## Strain along [010] under uniaxial stress and the effective hole mass of Cs2TeSe2 (Cmc2_1)

The runs below seek the strain along [010] under uniaxial stress at which Cs2TeSe2 (Cmc2_1) has an effective hole mass of 1.55 mₑ, within 0.01 mₑ. All of them were carried out with PBE in GPAW. Calculations in this data set can be run only at -0.8, 0, +0.8 and +1.6 %, and no intermediate settings are available.

The first run, at 0 %, gives 1.61 mₑ. The value is above the target. Since one run alone does not tell in which direction to go, a second one follows at −0.8 %, giving 1.65 mₑ. The result moved in the wrong direction, so the next calculation is placed on the opposite side, at +1.6 %. It gives 1.55 mₑ. This is within the tolerance of the target, so the search ended here after three runs.